At which strain along [0001] under uniaxial stress does the transverse strain of GaN (wurtzite) come to -0.37 %, within 0.04 %? We answer this with PET-OMAD-S calculations in UPET 0.3.1. Calculations are available only at -2, -1, +1 and +2 %.

Starting at +1 %, we obtain -0.18 %.

It is known that a crystal that is stretched in one direction usually shrinks across it. As the result was too high, the search moved to +2 % and obtained -0.36 %.

The result meets the target of -0.37 % within the tolerance, ending the search after two runs.